Here we search for the pressure that gives Ba2TiSnO6 (P4/mmm) a lattice parameter c of 8.013 Å, with a tolerance of 0.004 Å, by running PBEsol calculations in VASP. Runs are available at 0, 2, 4 and 6 GPa and at no other settings.

A first calculation at 0 GPa yields 8.076 Å. A value that is too high can be corrected with some basic physics: pressure usually shortens the lattice parameters. So we move to 4 GPa. This gives 8.015 Å. This lies within the tolerance, so we are done.